Band gap among crystals of space group R3c

Here the target is a band gap of 2.080 eV, within 0.200 eV. There are 8 crystals of space group R3c to choose from. We work through them one at a time with PBE0@PBE in GPAW. Structural relaxation was done first, with PBE, not with the method used for the values here.

The known values of mean atomic mass for the candidates are as follows.

```
candidate  mean atomic mass (u)
HfZnO3                       58
NaTaS3                       60
AlInO3                       38
LiTaO3                       47
LiTaS3                       57
MgSiO3                       20
KTaS3                        63
NaTaO3                       50
```

Earlier work on crystals of space group R3c helps here. In those crystals, the band gap mostly falls as the mean atomic mass rises. So we pick candidates accordingly.

1. Start with AlInO3. The calculated band gap is 4.534 eV.
2. This is above the target. Next comes LiTaS3, whose mean atomic mass is higher: 57 u. It gives 2.358 eV.
3. The result is above the target. We move to NaTaS3, with a higher mean atomic mass of 60 u. Its result is 2.504 eV.
4. Against the rule of thumb, NaTaS3 takes us further from the target. The mean atomic mass is clearly not the only factor. We keep going. A higher mean atomic mass should bring the value down. So we try KTaS3, at 63 u. The result is 2.123 eV.

This crystal meets the target of 2.080 eV. The search is complete.